**Search over biaxial strain in the (10-10) plane for a given mean nearest-neighbour distance of SiGe (R-3m)**

At which biaxial strain in the (10-10) plane does the mean nearest-neighbour distance of SiGe (R-3m) come to 2.435 Å, within 0.001 Å? Calculations with PBE in the unnamed plane-wave code are used to answer this. No runs can be made at settings other than 0, +1, +2 and +3 %.

Starting at 0 %, the result is 2.416 Å. The value so far is too low. Since stretching a crystal usually moves its atoms apart, the next setting is +2 %, which gives 2.435 Å. With this result the target of 2.435 Å is met within the tolerance, after two runs in total.